Exercise: find the biaxial strain in the (001) plane for which the density of SiGeSn2O8 (C2) equals 4.093 g/cm³ to within 0.007 g/cm³. We use PBEsol, as implemented in VASP. Runs are possible only at the settings -1.5, -1, -0.5 and 0 %.

At −1.5 %, the calculation gives 4.179 g/cm³. We have a value that is too high. It is known that stretching a crystal usually lowers its density. That points the search toward −0.5 %. With −0.5 % we obtain 4.113 g/cm³. A straight line through the last two runs reaches the target at about −0.20 %. The nearest available setting is 0 %. It gives 4.080 g/cm³. The results for −0.5 % and 0 % lie on either side of 4.093 g/cm³. These two settings are neighbours. Neither is within the tolerance. We therefore keep 0 %, whose result is 4.080 g/cm³. The target would be reached at about −0.20 % on a straight line between them.